Target: an effective hole mass of 0.433 mₑ, within 0.060 mₑ, among 15 crystals of three elements. Calculations are vdW-DF-cx in SIESTA 5.4.2, one candidate per run. Listing the minimum direct gap of each candidate, taken from calculations done before:

```
candidate,structure,minimum direct gap (eV)
YClO,P4/nmm,5.0
GeSnS4,P-3m1,1.0
GeSiC2,P-6m2,1.4
Li2ZnO2,P2_1/c,2.3
MgSnO2,P4mm,1.8
ScPdAs,half-Heusler,0.7
ZrSiC2,P6_3mc,0.9
ScInN2,R3m,1.4
Hg2Pb3S5,C2/m,0.8
ZnCdAs4,F222,0.8
Mg5Zn2O7,Immm,2.7
Mg2Zn3O5,I-4m2,1.5
CsPbI3,cubic perovskite,1.3
Cu3AgO2,R-3m,0.7
MgGeP2,Pna2_1,1.6
```

Earlier results for crystals of three elements show that those with a larger minimum direct gap mostly have a larger effective hole mass. I use this to choose the next candidate.

I started with CsPbI3 and got 0.121 mₑ. Below target. Next candidate: MgSnO2, minimum direct gap 1.8 eV, which is larger. It gives 1.648 mₑ. The result is above the target, so I picked GeSiC2, with a smaller minimum direct gap of 1.4 eV. Result: 0.472 mₑ. Close enough to 0.433 mₑ. This is the one.